Let us find, among 15 crystals of three elements, one whose bulk modulus is 89 GPa within 10 GPa. We calculate the candidates one by one with PBE in VASP 6.6.1. We start from the mean nearest-neighbour distance of the candidates, which earlier calculations provide:

```json
[
  {"candidate": "ZrTa2N3", "structure": "P-62m", "mean nearest-neighbour distance (Å)": 2.156},
  {"candidate": "Al2CoRh", "structure": "P4/mmm", "mean nearest-neighbour distance (Å)": 2.517},
  {"candidate": "Cs3Br2Cl", "structure": "P-6m2", "mean nearest-neighbour distance (Å)": 3.629},
  {"candidate": "HfMoN2", "structure": "P-3m1", "mean nearest-neighbour distance (Å)": 2.231},
  {"candidate": "NaMnO2", "structure": "C2/m", "mean nearest-neighbour distance (Å)": 2.045},
  {"candidate": "AgAuPb2", "structure": "Heusler", "mean nearest-neighbour distance (Å)": 3.170},
  {"candidate": "Mg6AuPt", "structure": "P-6m2", "mean nearest-neighbour distance (Å)": 2.892},
  {"candidate": "In2Cd2O5", "structure": "P6_3/mmc", "mean nearest-neighbour distance (Å)": 2.189},
  {"candidate": "Sc4Se3N", "structure": "Pm-3m", "mean nearest-neighbour distance (Å)": 2.642},
  {"candidate": "TaAlFe2", "structure": "Heusler", "mean nearest-neighbour distance (Å)": 2.557},
  {"candidate": "VMoH", "structure": "Cm", "mean nearest-neighbour distance (Å)": 1.797},
  {"candidate": "ScInO3", "structure": "P6_3/mmc", "mean nearest-neighbour distance (Å)": 2.106},
  {"candidate": "Al3InSb4", "structure": "P-43m", "mean nearest-neighbour distance (Å)": 2.725},
  {"candidate": "Zn4CdS5", "structure": "I-4m2", "mean nearest-neighbour distance (Å)": 2.383},
  {"candidate": "CsTlI2", "structure": "P4/mmm", "mean nearest-neighbour distance (Å)": 3.832}
]
```

To choose the next candidate, we use a trend from earlier results for crystals of three elements: where the mean nearest-neighbour distance is larger, the bulk modulus is mostly lower. The first candidate is CsTlI2. Its bulk modulus comes out as 13 GPa. This is too low, so a crystal with a smaller mean nearest-neighbour distance is chosen next: Cs3Br2Cl, with a mean nearest-neighbour distance of 3.629 Å. It gives 11 GPa. The result for Cs3Br2Cl moved away from the target, against the rule of thumb. So the mean nearest-neighbour distance is not all that counts here. Since the result is too low, AgAuPb2 comes next. Its mean nearest-neighbour distance of 3.170 Å is smaller. The calculation gives 58 GPa. Using a linear estimate through the last two points, we aim for a mean nearest-neighbour distance of about 2.867 Å. That leads us to Mg6AuPt, with 2.892 Å, and the result is 66 GPa. A straight line through the last two results puts the target at a mean nearest-neighbour distance of about 2.093 Å. Of the remaining candidates, ScInO3 comes nearest (2.106 Å), and it gives 152 GPa. A linear estimate from the last two results suggests a mean nearest-neighbour distance of roughly 2.682 Å. We take Sc4Se3N, whose mean nearest-neighbour distance of 2.642 Å is nearest, and get 97 GPa. So this crystal is the one we were looking for.